Which of the crystals that contain zirconium meets a target shear modulus

To find a shear modulus of 147.0 GPa, within 4.0 GPa, among 10 crystals that contain zirconium, we evaluate the candidates one at a time with PET-OMAD-S in UPET 0.3.1.

Earlier calculations supply the volume per atom for all candidates, and the table below lists them.

\begin{tabular}{lrr}
\hline
candidate & structure & volume per atom (Å³) \\
\hline
Zr8TeSe3N8 & Imm2 & 15.31 \\
ZrPd2 & I4/mmm & 16.74 \\
ZrHf4N5 & Immm & 11.45 \\
ZrHf2In3C6 & P2/m & 13.01 \\
Zr2Hf2CN3 & Cmmm & 11.79 \\
Zr5Hf & P6/mmm & 22.08 \\
Zr4AlGe & P-6m2 & 19.39 \\
ZrHfNb2W2 & Pmma & 18.71 \\
ZrHfTiN3 & I4mm & 10.93 \\
ZrTi3Ge2 & I4mm & 16.75 \\
\hline
\end{tabular}

The search draws on a trend among crystals that contain zirconium: in earlier results, those with a larger volume per atom mostly show a lower shear modulus. For the first candidate, Zr4AlGe, the calculation gives 55.4 GPa. The result falls short of the target. We turn to a crystal with a smaller volume per atom, ZrHf4N5 with 11.45 Å³, and obtain 153.8 GPa. A linear estimate calls for a volume per atom of about 12.00 Å³. The nearest candidate still untried is Zr2Hf2CN3, at 11.79 Å³, and its result is 150.8 GPa. The search therefore ends with this crystal, after three runs.